Screening crystals that contain selenium by transverse speed of sound

We searched 12 crystals that contain selenium for one with a transverse speed of sound of 1.3 km/s, within 0.1 km/s, computing the transverse speed of sound of each candidate in turn with PET-OMAD-S in UPET.

The volume per atom of every candidate is available from earlier calculations and is collected here.

| candidate | volume per atom (Å³) |
|---|---|
| AlInHgSe4 (I-4) | 27.080 |
| MgPb2TeSe2 (Immm) | 27.285 |
| BeCd2TeSe2 (P3m1) | 26.041 |
| HfSiSe (P4/nmm) | 17.607 |
| HfSe (WC type) | 18.784 |
| Ge3Sn2Te2Se3 (R3m) | 25.365 |
| Ga2Tl2Te3Se (Cmmm) | 28.513 |
| Zn4Se3O (P-43m) | 19.258 |
| Hg4TeSe3 (P-43m) | 30.264 |
| Mg6Se5S (P-62m) | 19.845 |
| Zn4Te3Se (P-43m) | 26.557 |
| Cd8Se5S3 (P2/m) | 21.383 |

For crystals that contain selenium, earlier results show a lower transverse speed of sound mostly where the volume per atom is larger, so this trend guides the search.

A first calculation for AlInHgSe4 yields a transverse speed of sound of 1.7 km/s.

The value is above the target, and the next candidate therefore has a larger volume per atom. For Ga2Tl2Te3Se, with 28.513 Å³, the result is 1.4 km/s.

With this the target of 1.3 km/s is met within the tolerance, and this crystal is the answer.